The strain along [1-100] under uniaxial stress required for a target mean nearest-neighbour distance in Au2Ge2Te5 (P-3m1)

A series of rev-vdW-DF2 calculations with VASP was used to identify the strain along [1-100] under uniaxial stress at which the mean nearest-neighbour distance of Au2Ge2Te5 (P-3m1) comes to 2.877 Å, within 0.001 Å. Calculations are available only at the following settings: -2.4, -1.6, -0.8 and 0 %.

An initial calculation at 0 % yields 2.902 Å. Because stretching a crystal usually moves its atoms apart, a value that is too high indicates on which side the target lies. The next run was therefore made at -1.6 % and yielded 2.881 Å. The previous change moved the value toward the target without reaching it. Proceeding further, to -2.4 %, yields 2.877 Å. The result is within the tolerance, so no further runs were required.